Search over biaxial strain in the (0001) plane for Mg2ZnO3 (P-3m1). Target band gap: 3.675 eV within 0.020 eV. Each run is an r2SCAN calculation in the unnamed plane-wave code. The choice is limited to -2.4, -1.2, 0, +1.2 and +2.4 %. Runs at other settings are not possible.

Run 1, at 0 %: 3.782 eV.

This is too high. One run does not show which way to go, so a second run is made at +2.4 %. It gives 3.584 eV.

Drawing a straight line through the two latest runs points to about +1.3 %. So the next run is at +1.2 %, which gives 3.685 eV.

The target was 3.675 eV. This result is within the tolerance. No further runs are needed.